Target: a volume per atom of 20.941 Å³ for SiPbAsP (R3m), within 0.100 Å³. To get there, the pressure is changed and each run is calculated in VASP with rev-vdW-DF2. We can set up runs at 0, 2, 4 and 8 GPa and at no other setting.

The first setting tried is 4 GPa, which gives 22.020 Å³. Current value too high. As pressure lowers the volume per atom, 8 GPa is the setting to try now. It gives 20.950 Å³. This meets the target of 20.941 Å³. Search ends.